We want to find, among 13 crystals that contain silicon, one whose bulk modulus is 145 GPa to within 3 GPa. Each candidate is calculated in turn with PET-MAD-S 1.6 in UPET. Earlier calculations give the formation energy for every candidate, as listed in the following table.

| candidate | formation energy (eV/atom) |
|---|---|
| Ti3SiB2 (P6_3/mmc) | -0.4635 |
| Zr4Si7Ge (Cm) | -0.6462 |
| ZrTi3Si4 (Pmmm) | -0.5124 |
| Si8Ge7C (C2) | 0.0759 |
| HfSiC2 (R3m) | -0.1352 |
| Si5Pb3 (Cm) | 0.3200 |
| ZrVSi2 (Pmmm) | -0.3103 |
| ZrPtSi2 (Pmn2_1) | -0.7579 |
| Zr3HfSi4 (Pm) | -0.9588 |
| Si3Ge4Pb (P3m1) | 0.1435 |
| SiGe (P-6m2) | 0.0185 |
| HfSiGe3SnN8 (Pm) | -0.4571 |
| Si3Ge3PbC (Cm) | 0.2590 |

The choice is guided by a trend seen in earlier results for crystals that contain silicon: a higher formation energy mostly comes with a lower bulk modulus.

Starting with SiGe, we obtain 77 GPa.

The result is too low. Following the rule of thumb, we pick ZrPtSi2, which has a lower formation energy of -0.7579 eV/atom, and obtain 145 GPa.

This is the crystal that was sought, so the search ends here.